Calculations with PBE+U, run in VASP 6.6.1, are made one candidate at a time to find which of 9 crystals that contain palladium reaches a formation energy of -1.47 eV/atom, within 0.04 eV/atom. The table lists the volume per atom of each candidate, taken from earlier calculations.

```json
[
  {"candidate": "K2CrPd3O6", "structure": "R-3m", "volume per atom (Å³)": 16.7},
  {"candidate": "Li2FePdF7", "structure": "Imma", "volume per atom (Å³)": 13.1},
  {"candidate": "Mn2PdO4", "structure": "Pbam", "volume per atom (Å³)": 11.2},
  {"candidate": "K3NiPdO4", "structure": "Cmcm", "volume per atom (Å³)": 17.8},
  {"candidate": "Eu3Pd6PtB2", "structure": "R-3m", "volume per atom (Å³)": 17.6},
  {"candidate": "EuAg3Pd2", "structure": "P6_322", "volume per atom (Å³)": 19.4},
  {"candidate": "Gd2InPd2", "structure": "P4/mbm", "volume per atom (Å³)": 23.1},
  {"candidate": "Sr2Gd2Pd5P5", "structure": "Cmcm", "volume per atom (Å³)": 19.5},
  {"candidate": "Gd3GaNi2Pd6", "structure": "P6_3/mmc", "volume per atom (Å³)": 17.9}
]
```

Among crystals that contain palladium, a larger volume per atom mostly goes with a higher formation energy, according to earlier results. The search uses this to choose the next candidate. The first candidate is Gd3GaNi2Pd6, and its formation energy comes out as -0.66 eV/atom. To bring the value down, the search moves to a smaller volume per atom. With 13.1 Å³, Li2FePdF7 is chosen, and it gives -2.43 eV/atom. Next comes K2CrPd3O6, whose volume per atom of 16.7 Å³ is closest to the linear estimate of 15.7 Å³. Its result is -1.50 eV/atom. This crystal is the one that was looked for, and the search ends here.